Target: an in-plane stress of -3.476 GPa for Ti (hcp), within 0.300 GPa. Variable: biaxial strain in the (0001) plane. Method: PBEsol in the unnamed plane-wave code. The settings at which a run can be performed are -1.6, -0.8, +0.8 and +1.6 %, and no intermediate values are available.

Run 1 is made at +1.6 %. Result: 3.103 GPa. The current value is too high. Since more stretching needs more tensile stress, the next run moves to -0.8 %, which gives -1.584 GPa. By a linear estimate through the last two points, the target lies at about -1.77 %. The next run uses -1.6 % and yields -3.289 GPa. The value is within the tolerance. The search ends.